This page records a search for the pressure that gives CaHf2PbO6 (P4/mmm) a mean nearest-neighbour distance of 2.2070 Å, within 0.0010 Å. All runs were made with PBE in CP2K. The runs are restricted to 0, 1.5, 3 and 6 GPa.

The search is started at 0 GPa, where 2.2203 Å results. It is known that pressure usually brings the atoms closer together. With the current value too high, the search was therefore moved to 1.5 GPa, which gave 2.2139 Å.

From a straight line through the last two results, the target is expected near 3.1 GPa. The run is made at 3 GPa and gives 2.2076 Å. The target of 2.2070 Å is reached within the tolerance. No further settings were tried.